**Which pressure gives Mn5FeSn2 (Amm2) the net spin moment per atom we want**

The question here is at which pressure the net spin moment per atom of Mn5FeSn2 (Amm2) reaches 1.67 μB, within 0.02 μB. We answer it with r2SCAN calculations in VASP. All geometries were relaxed with PBEsol beforehand. Only a fixed set of settings is available for runs, namely 0, 5, 10 and 15 GPa.

The first result, at 10 GPa, is 1.48 μB.

That is too low, and from one run we cannot tell which way to go, so the second run is at 5 GPa. It gives 1.66 μB.

With that, the result is inside the tolerance and no further runs are needed.